**Screening crystals that contain indium by effective hole mass**

We look for an effective hole mass of 0.311 mₑ, within 0.040 mₑ, among 13 crystals that contain indium. The candidates are calculated one after the other with optB88-vdW, run in CP2K 2026.2. We start from values found in earlier calculations. The following table gives the band gap for each candidate.

```
candidate          band gap (eV)
Al3Ga2InP6 (P3m1)          0.996
GaInS2 (P-3m1)             0.632
Na2GaInS4 (I-4)            2.000
Al3InAs2P2 (P3m1)          0.865
KInBrCl (Amm2)             1.674
AlInP2 (P-4m2)             1.503
AlInAsP (P3m1)             0.492
Sc2AlInN4 (P3m1)           1.910
ScInAsCl (R3m)             1.405
Li2GaInS4 (I-4)            2.326
In2CdS4 (spinel)           0.857
GaInAsCl (R3m)             0.979
AlIn2AsP2 (Cm)             0.584
```

Among crystals that contain indium, a larger band gap has mostly gone with a larger effective hole mass in earlier results. This helps us decide which candidate to try.

Our first calculation is for Li2GaInS4. The effective hole mass is 0.663 mₑ. The value is above the target. We therefore choose Sc2AlInN4, which has a smaller band gap of 1.910 eV, and obtain 0.811 mₑ. This is a setback. Sc2AlInN4 lands further from the target, contrary to the rule of thumb, which shows that the band gap is not the only factor. We keep searching. We are above the target, so the next crystal should have a smaller band gap. Al3Ga2InP6 fits, with 0.996 eV, and gives 0.359 mₑ. A linear estimate from the last two results points to a band gap of about 0.899 eV. Among the remaining crystals, Al3InAs2P2 is closest at 0.865 eV, and it yields 0.238 mₑ. From the last two points, a straight line gives a band gap of about 0.944 eV for the target. We pick GaInAsCl, whose band gap of 0.979 eV is nearest, and obtain 0.324 mₑ. The result lies within the tolerance, so we have found the crystal we wanted after five runs.